### Which strain along [0001] under uniaxial stress gives MgO (P6_3/mmc) the wanted maximum zone-centre phonon frequency without LO shift

I looked for the strain along [0001] under uniaxial stress that brings the maximum zone-centre phonon frequency without LO shift of MgO (P6_3/mmc) to 518.49 cm⁻¹, within 1.00 cm⁻¹, using PBE in VASP and trying one setting after another. Runs are possible only at 0, +0.75, +1.5 and +2.25 %, so that is the set of settings to choose from.

To begin with I tried +1.5 %, which gave 508.24 cm⁻¹. It was too low, and without a second point I had no idea which way to go, so I ran +2.25 % as well, giving 502.11 cm⁻¹. The last two runs, joined by a straight line, point to about +0.25 %. I ran the nearest setting available, 0 %, which came out at 529.37 cm⁻¹. On a straight line through the previous two points the target falls at about +0.90 %. Taking the nearest setting, +0.75 %, gave 518.12 cm⁻¹. Since this lies within the tolerance, the search was complete after four runs.